The question is which of 14 crystals that contain fluorine has a density of 3.78 g/cm³, within 0.30 g/cm³. I calculate the density for one candidate at a time with PBE in VASP. The table lists the known mean atomic mass of each candidate.

| candidate | structure | mean atomic mass (u) |
|---|---|---|
| AlClF2 | P6/mmm | 25.11 |
| MnF | C2/c | 36.97 |
| Y2CF2 | P-3m1 | 45.56 |
| WBrF3 | cubic perovskite | 64.15 |
| As3F | I4/mmm | 60.94 |
| La3Si2F | P4/mmm | 81.98 |
| HfNb3F | Pm-3m | 95.24 |
| TaF | CsCl type | 99.97 |
| B3F2 | P6_3/mmc | 14.09 |
| V3F | Cu3Au type | 42.96 |
| Al2Cl2F | Immm | 28.77 |
| BaMgPF | P4/nmm | 52.90 |
| NaF | NiAs type | 20.99 |
| PtF2 | Pnnm | 77.69 |

In earlier results for crystals that contain fluorine, the ones with a higher mean atomic mass have mostly shown a higher density. This guides which candidate I try next.

I start with WBrF3. Its density comes out as 7.39 g/cm³. Too high. The next candidate has a lower mean atomic mass: Al2Cl2F (28.77 u). The result is 2.58 g/cm³. Drawing a straight line through the last two results gives a mean atomic mass of about 37.60 u for the target. Of those left, MnF is closest, at 36.97 u. The result is 3.93 g/cm³. That matches the target of 3.78 g/cm³ within the tolerance, and I stop after three runs.